For CaTiO3 (cubic perovskite), we search for the biaxial strain in the (001) plane that brings the mean nearest-neighbour distance to 2.089 Å within 0.001 Å. Each run is a PBE calculation in VASP 6.6.1. For this question the available settings are -1, 0, +1 and +2 %. Intermediate values cannot be run.

Our starting point is +2 %, which gives 2.113 Å. The result so far is too high, and stretching a crystal usually moves its atoms apart. On that basis the search continues with 0 %, which returns 2.104 Å.

The last step went the right way but not far enough, so we go on to -1 %. It gives 2.089 Å. This is within the tolerance, so the search ends here.